Locating a crystal with a set maximum zone-centre phonon frequency without LO shift among crystals that contain scandium

Among 11 crystals that contain scandium, a maximum zone-centre phonon frequency without LO shift of 1115.8 cm⁻¹, within 20.0 cm⁻¹, is sought. Each candidate is calculated in turn with PET-MAD-S 1.6 in UPET 0.3.1.

Each candidate is listed with its known mean atomic mass:

```
candidate   structure  mean atomic mass (u)
ScAlIn2N4          Cm                  44.7
ScBN2            P3m1                  20.9
MgSc        CsCl type                  34.6
Sc3AlIn2N6       C2/m                  39.6
BaScGeF        P4/nmm                  68.5
ScInN2         P4/nmm                  46.9
YSc2InN4         P4mm                  43.7
ScZn3B          Pm-3m                  50.4
ScInAg2F6       Fm-3m                  49.0
ScV2IN2         P-6m2                  50.3
Y2ScZn8In        Pmm2                  71.7
```

Among crystals that contain scandium, those with a higher mean atomic mass have mostly had a lower maximum zone-centre phonon frequency without LO shift in earlier results, and the search uses this.

The search starts with ScV2IN2, which gives 467.5 cm⁻¹.

The value falls short of the target, so the next candidate has a lower mean atomic mass. ScBN2, at 20.9 u, gives 1119.2 cm⁻¹.

This meets the target within the tolerance, so the search ends here with this crystal.